Goal: find among 14 crystals that contain arsenic one with a density of 5.45 g/cm³ within 0.10 g/cm³. Candidates are calculated one after another using PBEsol in GPAW 26.7.0.

Candidates and their known mean atomic mass:

| candidate | mean atomic mass (u) |
|---|---|
| BaSn2AsP (P4mm) | 96.1 |
| ZnCdGe2As4 (I-4) | 77.8 |
| AlGa2As3 (Cm) | 65.2 |
| YRhAs (I4_1md) | 88.9 |
| NaLiAs2Se4 (Cm) | 62.0 |
| MgSnAsP (I2_12_12_1) | 62.2 |
| Al5GaIn2As8 (Imm2) | 64.6 |
| TlBAsP (R3m) | 80.3 |
| BaInAs (P6_3/mmc) | 109.0 |
| In3As2P (Imm2) | 87.5 |
| K4BeAsP (R3m) | 38.8 |
| BaNi2As2 (I4/mmm) | 80.9 |
| Li2Ga2HgAs (P3m1) | 71.5 |
| Al2In2AsP3 (Fmm2) | 56.4 |

Known trend for crystals that contain arsenic: mean atomic mass and density mostly rise together. The choice of candidates follows this.

First: Al5GaIn2As8. Result: 4.44 g/cm³.

That is too low. Next comes a crystal with a higher mean atomic mass: ZnCdGe2As4, at 77.8 u. It gives 5.45 g/cm³.

The target was 5.45 g/cm³. This crystal meets it. No further candidates are needed.